We search 10 sheets that contain selenium for one with an electron affinity of 3.551 eV, within 0.060 eV. Each candidate is calculated in turn with LAK in VASP. The crystal structures were relaxed beforehand with PBE.

Here are the band gaps of the candidates, from calculations done before.

| candidate | band gap (eV) |
|---|---|
| Hf4Te3Se2S3 | 0.316 |
| Bi2Sb2Te3Se3 | 0.780 |
| AlSe | 2.654 |
| Sc4Se3O3 | 1.272 |
| Zr2Se3S | 1.016 |
| BiSb3Se6 | 1.027 |
| InBiTeSe2 | 0.217 |
| GeSe | 1.391 |
| Sc4Se3S3 | 2.116 |
| Sc4Te3Se3 | 1.147 |

Earlier work on sheets that contain selenium shows that their electron affinities mostly fall as their band gaps grow, so the band gap of a candidate is a fair guide to its electron affinity.

For Zr2Se3S, the first candidate, the electron affinity is 5.133 eV. The result is above the target. Next is AlSe, with a larger band gap of 2.654 eV, which gives 3.529 eV. The search ends here, since this crystal is the one sought.